## Searching crystals of space group Fm-3m that contain fluorine for a target minimum direct gap

We ask which of 12 crystals of space group Fm-3m that contain fluorine has a minimum direct gap of 2.201 eV, within 0.200 eV. We compute the minimum direct gap for one candidate at a time with LDA in VASP 6.6.1.

The table gives the mean nearest-neighbour distance of the candidates, taken from earlier calculations.

| candidate | mean nearest-neighbour distance (Å) |
|---|---|
| Cs2NaYF6 | 2.346 |
| Cs2RbBiF6 | 2.491 |
| CsTlF3 | 2.421 |
| Cs2RbYF6 | 2.413 |
| Cs2YAgF6 | 2.363 |
| Cs2LiYF6 | 2.301 |
| K2SiF6 | 1.933 |
| Cs2TlBiF6 | 2.490 |
| Cs2NaScF6 | 2.242 |
| Cs2InBiF6 | 2.484 |
| Cs2KYF6 | 2.389 |
| Cs2NaBiF6 | 2.411 |

The choice of candidates follows a trend in earlier results for crystals of space group Fm-3m that contain fluorine. There, a larger mean nearest-neighbour distance mostly comes with a smaller minimum direct gap. Our first candidate, Cs2InBiF6, yields 1.417 eV. Since the value is below the target, we try CsTlF3, with a smaller mean nearest-neighbour distance of 2.421 Å. This gives 2.199 eV. This crystal is therefore the one sought, and the search ends.